We search 11 crystals that contain platinum for a density of 15.47 g/cm³ within 0.40 g/cm³. The density of each candidate is calculated separately with PBE in GPAW 26.7.0.

The mean atomic mass of each candidate is already known and is listed below.

| candidate | structure | mean atomic mass (u) |
|---|---|---|
| CoPt | C2/m | 127 |
| Pd2Pt | CdI2 type | 136 |
| NiPt2IrSi4 | Pm | 94 |
| Ni3Pt | P-6m2 | 93 |
| Cu6PtRh | P-6m2 | 85 |
| ZrPtGe | half-Heusler | 120 |
| Na2PtI6 | Fm-3m | 111 |
| La2AlPtSn2 | Imm2 | 123 |
| NiPtSiGe | P2_1/m | 89 |
| K2PtH6 | Fm-3m | 31 |
| CuPt | P4/mmm | 129 |

We rely on a trend found in earlier results for crystals that contain platinum. A higher mean atomic mass there mostly comes with a higher density. This trend informs which candidate to try.

For ZrPtGe, the first candidate, the density is 10.02 g/cm³. Since the value is too low, CuPt is taken next for its higher mean atomic mass of 129 u. The result is 15.41 g/cm³. This crystal is the one that was sought. Its value matches the target of 15.47 g/cm³ within the tolerance.